Biaxial strain in the (0001) plane needed for a given in-plane stress in CoNiSi4 (R-3m)

CoNiSi4 (R-3m): the biaxial strain in the (0001) plane that gives an in-plane stress of 2.323 GPa within 0.500 GPa is sought. Each run uses PET-OMat-S in UPET. The grid of settings is fixed at -2, -1, +1 and +2 %, so every run has to use one of these.

The first calculation, at -2 %, returns -4.825 GPa. As more stretching needs more tensile stress, a value that is too low calls for a step toward +1 %. That run gives 2.307 GPa. That meets the target of 2.323 GPa within tolerance. Search closed after two runs.